## Determination of the pressure at which Ta2O5 (C2/c) attains a specified minimum direct gap

For Ta2O5 (C2/c), the pressure is to be found at which the minimum direct gap equals 3.951 eV within 0.005 eV. Runs are made with r2SCAN+rVV10+SOC in the unnamed plane-wave code. The available settings are restricted to 0, 3, 6 and 9 GPa.

A first calculation is made at 3 GPa, with the result 3.937 eV.

As the result is too low and a single run does not indicate the direction, a second calculation is performed at 6 GPa, yielding 3.963 eV. A setting that meets the tolerance is not found. The target, 3.951 eV, is bracketed by the results for the neighbouring settings 3 GPa and 6 GPa. The closer of these is 6 GPa, which gives 3.963 eV. An estimate of about 4.6 GPa for the setting that would reach the target is obtained by linear interpolation.